For Cu2Ge (P4/nmm), we seek the share of Ge replaced by Si giving a lattice parameter a of 3.68 Å, with a tolerance of 0.01 Å, from r2SCAN calculations carried out in VASP. Calculations are available only at 0, 25, 50, 75 and 100 %.

The calculation at 75 %, the starting point, gives 3.64 Å.
With the value too low and only one point available, the direction is unclear. A second run at 50 % gives 3.66 Å.
A straight line through the two most recent points meets the target near 25 %. The run at 25 %, the nearest possible setting, yields 3.68 Å.
This result lies within the tolerance, which ends the search after three runs.